This entry records the search for the biaxial strain in the (001) plane at which the volume per atom of ZrTiSi4 (Amm2) reaches 15.54 Å³, within 0.04 Å³. Each run is a PET-MAD-S 1.6 calculation performed in UPET. Calculations are available only at the following settings: 0, +1, +2 and +3 %.

The search begins at 0 %, where the result is 15.43 Å³.

So far the result is too low. It is known that stretching a crystal usually gives it more volume. The search therefore moves to +2 %, which yields 15.85 Å³.

Since the target falls between the values obtained at 0 % and +2 %, an intermediate setting, +1 %, is tried next. The result is 15.63 Å³.

No available setting meets the tolerance. The target of 15.54 Å³ lies between the results for the neighbouring settings 0 % and +1 %, but neither is close enough. The closer of the two is +1 %, with 15.63 Å³. Linear interpolation between the two results reaches the target at about +0.5 %.